The task: find the share of Sc replaced by Li that gives ScPd (CsCl type) an entropy at 298 K of 30.7 J/(K·mol of atoms), within 0.5 J/(K·mol of atoms). We use PET-OMAD-S in UPET. Only the settings 0, 25, 50, 75 and 100 % are available for a run, and the search stays within them.

At 100 %, the first calculation yields 28.1 J/(K·mol of atoms). The search starts at the end of the available range, but the value there is too low. As a result, every remaining candidate lies on one side, and 50 % comes next. It yields 31.7 J/(K·mol of atoms). A straight line through the last two runs reaches the target at about 64 %. The nearest available setting is 75 %, and it gives 30.5 J/(K·mol of atoms). The result falls within the tolerance, which completes the search.